**Strain along [001] under uniaxial stress and the transverse strain of RbOs2O6 (Fd-3m)**

Search log for RbOs2O6 (Fd-3m): which strain along [001] under uniaxial stress gives a transverse strain of 0.626 %, with a tolerance of 0.090 %? Each point is a PET-MAD-S 1.6 calculation in UPET. Runs can be done at -3, -1.5, +1.5 and +3 % only.

First run at +3 %: -0.780 %. Because a crystal that is stretched in one direction usually shrinks across it, a value that is too low means stepping toward +1.5 %. Result: -0.401 %. Drawing a straight line through the two latest results puts the target at about -2.6 %, so -3 % is used as the nearest available setting. Result: 0.898 %. From the last two runs, a linear estimate gives roughly -2.1 %. The closest setting that can be run is -1.5 %, and it yields 0.433 %. Search ends without a match. The target of 0.626 % lies between the results for -3 % and -1.5 %, which are neighbouring settings, but neither is within tolerance. Closest is -1.5 % at 0.433 %. A straight line between the two results reaches the target at about -2.1 %.